## Adjusting share of Cd replaced by Hg to set the mean nearest-neighbour distance of CdNi2Pb (P-6m2)

For CdNi2Pb (P-6m2), the share of Cd replaced by Hg giving a mean nearest-neighbour distance of 2.6738 Å, within 0.0007 Å, was sought. The runs used PBE in VASP. Runs were available for 0, 33.3, 66.7 and 100 %, and only for these.

The run at 33.3 % came first and yielded 2.6720 Å. The first value fell short of the target, and a second run at 0 % was needed to find the direction. It gave 2.6660 Å. The direction of the last step was wrong. A run at 100 %, on the other side, gave 2.6818 Å. The runs at 33.3 % and 100 % fell on opposite sides of the target. A run at 66.7 %, in between, gave 2.6737 Å. This lay close enough to 2.6738 Å, and the search was ended after four runs. By interpolating between the runs, the setting for exactly 2.6738 Å was estimated at about 67.1 %.